Which of the 14 crystals of space group Cm reaches a minimum direct gap of 3.5 eV, within 0.1 eV? We answer this by calculating candidates one at a time with r2SCAN in GPAW 26.7.0. Below are the values of volume per atom for all candidates, as obtained in earlier calculations.

| candidate | volume per atom (Å³) |
|---|---|
| Si5Ge6Sn | 22.510 |
| In2SiGeO7 | 12.495 |
| In5AsP4 | 26.172 |
| Tl3AsSe2S | 29.183 |
| Mg4TeSeS2 | 26.062 |
| Al2InAsP2 | 22.893 |
| Ge4Sn3Te6Se | 29.307 |
| Al3In2As4P | 24.433 |
| Al3Ga5As8 | 22.920 |
| Sn2Sb2Te3S2 | 31.687 |
| LaNb2AlO8 | 14.453 |
| AlGa2As3 | 22.919 |
| Zn5SeS4 | 20.000 |
| Cd3HgSe2S2 | 27.231 |

Earlier results for crystals of space group Cm show that those with a larger volume per atom mostly have a smaller minimum direct gap. We use this to guide the choice of candidates.

Our first calculation was for Zn5SeS4. Its minimum direct gap is 2.5 eV. This falls short of the target. A candidate with a smaller volume per atom is needed, and LaNb2AlO8, with a volume per atom of 14.453 Å³, gives 3.6 eV. That matches the target of 3.5 eV within the tolerance, and the search ends after two runs.